To find out at which biaxial strain in the (0001) plane the mean nearest-neighbour distance of SiSe2 (CdI2 type) equals 2.487 Å to within 0.001 Å, a series of r2SCAN+D3(BJ) calculations was run in the unnamed code. Only the settings 0, +0.75, +1.5 and +2.25 % were available for the runs.

Starting at 0 %, the calculation returns 2.460 Å. It is known that stretching a crystal usually moves its atoms apart. As the current value was too low, this pointed towards +1.5 %, and that run returned 2.478 Å. According to a straight line through the last two points, the target lies at about +2.25 %. The nearest setting that can be used is +2.25 %, which gives 2.487 Å. As this falls within the allowed deviation from 2.487 Å, the search stopped here, having taken three runs in total.